Calculations with PET-MAD-S 1.6+D3(BJ) in UPET are performed on one candidate at a time to find which of 14 crystals that contain tellurium has a Young's modulus of 48 GPa, within 1 GPa.

The following table lists the candidates together with their volume per atom, taken from earlier calculations.

```
candidate    structure  volume per atom (Å³)
Sb4Te2Se3S          Cm                28.603
Al8Te2Se3S3       P3m1                25.126
Mg2TeS            P3m1                27.248
BiAs3Te5Se          Cm                29.475
MgZn2CdTe4          Pm                30.708
AlIn7Te8            Cm                34.863
Ga2Te2ICl         P2/m                31.902
Mo5Te2Se8           Cm                21.728
Cd6Te4SeS         C222                31.761
GaInHgTe4         Ama2                33.474
In2TeSe            R3m                32.204
Bi2Sb2Te5Se         Cm                32.975
GaIn3TeSe3          Pm                29.389
Ga12Te9Se2S       P31m                28.495
```

Among crystals that contain tellurium, a larger volume per atom has been found in earlier results to go mostly with a lower Young's modulus, and the selection was guided accordingly.

For Cd6Te4SeS, the first crystal calculated, the Young's modulus comes out as 36 GPa. To raise the result, a crystal with a smaller volume per atom is selected: Mg2TeS (27.248 Å³). Its calculation yields 48 GPa. This crystal is therefore the one that was sought, and the search was concluded after two runs.